At which thickness of a film with (100) faces does the mean nearest-neighbour distance of NaMnP (P4/nmm) reach 2.473 Å, to within 0.001 Å? Calculations with PBEsol in the unnamed plane-wave code can answer that. The search is confined to 5.6, 7.4, 9.3 and 11.1 Å, as these are the only settings at which runs can be made.

The first run, at 11.1 Å, gives 2.468 Å. With the first run at a limit of the range and its value too low, the remaining candidates all lie on one side. Trying 7.4 Å next gives 2.472 Å. That is within the tolerance, so the search ends after two runs.